Finding the biaxial strain in the (0001) plane that gives HfTa2NbN4 (P-6m2) the wanted density

Using PET-OMat-S in UPET, we look for the biaxial strain in the (0001) plane at which HfTa2NbN4 (P-6m2) has a density of 12.71 g/cm³, give or take 0.04 g/cm³. Calculations are only available at the following settings: 0, +1.2, +2.4 and +3.6 %.

The starting point is +2.4 %, with a result of 12.63 g/cm³. So far the result is too low. We know that stretching a crystal usually lowers its density, and that points the search toward +1.2 %. The run with +1.2 % gave 12.83 g/cm³. Between +1.2 % and +2.4 % the result crosses the target of 12.71 g/cm³, but there is no setting between them to try, and neither result is within the tolerance. The best we have is +2.4 %, at 12.63 g/cm³. A linear estimate puts the crossing near +1.9 %.